We sought, among 12 crystals of space group P-3m1, a crystal with a maximum zone-centre phonon frequency without LO shift of 390.8 cm⁻¹ to within 20.0 cm⁻¹. Candidates were calculated one after another with SevenNet-0+D3(BJ) using SevenNet 0.13.0.

The mean nearest-neighbour distance of each candidate, known from earlier calculations, is listed in the following table.

| candidate | mean nearest-neighbour distance (Å) |
|---|---|
| W2SeS3 | 2.432 |
| Mg4ZnHgO6 | 2.133 |
| LaYAl2O6 | 1.952 |
| AlGaCu2O4 | 1.888 |
| BaMgAg2P2O8 | 1.812 |
| Ca2NF | 2.437 |
| WTeS | 2.520 |
| WTeSe | 2.606 |
| YScAl2O6 | 1.925 |
| Mg4ZnSnO6 | 2.137 |
| ZrHf2Se6 | 2.678 |
| TiSnS4 | 2.495 |

For crystals of space group P-3m1, earlier results indicate that the maximum zone-centre phonon frequency without LO shift is mostly lower where the mean nearest-neighbour distance is larger. The search made use of this relation.

The calculation for Mg4ZnHgO6, taken first, gives 606.8 cm⁻¹. With the value above the target, the search moved to W2SeS3, a crystal with a larger mean nearest-neighbour distance (2.432 Å), which gives 404.2 cm⁻¹. The result lies within the tolerance, and this crystal is therefore the one sought.